Among 12 crystals of space group P-4m2 that contain nitrogen, which one has a mean nearest-neighbour distance equal to 1.9909 Å, to within 0.0100 Å? We answer this by calculating the mean nearest-neighbour distance of candidates in turn, using PET-OMat-S in UPET 0.3.1.

Each candidate's mean atomic mass is available in advance, and the values are set out below.

| candidate | mean atomic mass (u) |
|---|---|
| AlBN2 | 16.45 |
| GaInN2 | 53.14 |
| Ti8N5 | 34.84 |
| RbCrCuN2 | 45.80 |
| LiCuPbN2 | 61.14 |
| LiAuPbN2 | 87.82 |
| ScGa5N6 | 39.80 |
| RbTiCuN2 | 44.98 |
| Hf8N5 | 115.23 |
| Li12MoTeN8 | 19.04 |
| Al2AsN | 35.72 |
| LiAgPbN2 | 70.00 |

In earlier results for crystals of space group P-4m2 that contain nitrogen, those with a higher mean atomic mass have mostly had a larger mean nearest-neighbour distance, so we choose candidates with this in mind.

1. The first candidate is AlBN2, whose mean nearest-neighbour distance comes out at 1.7034 Å.
2. That is too low, so we turn to a crystal with a higher mean atomic mass: LiCuPbN2, whose mean atomic mass is 61.14 u. It gives 2.2146 Å.
3. The straight line through the last pair of results reaches the target at a mean atomic mass of about 41.58 u. We therefore take ScGa5N6, whose mean atomic mass is 39.80 u, and find 1.9869 Å.

With this result we have found the crystal sought, and the search ends.